Target: a formation energy of -0.079 eV/atom for W2MoSi6 (C222), within 0.020 eV/atom, set by share of Si replaced by Ge. Runs use LDA in Quantum ESPRESSO. Settings other than 0, 16.7, 50, 83.3 and 100 % are not available.

A first run at 100 % yields -0.031 eV/atom. Since the first run, at an extreme setting, came out too high, only the settings on one side remain. Setting 50 % follows and gives -0.204 eV/atom.

A straight line through the last two runs reaches the target at about 86 %. The nearest available setting, 83.3 %, gives -0.082 eV/atom. The result is within the tolerance, so the search stops here, after three runs.

The runs are given below in the sequence in which they were performed.

```
share replaced (%)  formation energy (eV/atom)
100                                     -0.031
50                                      -0.204
83.3                                    -0.082
```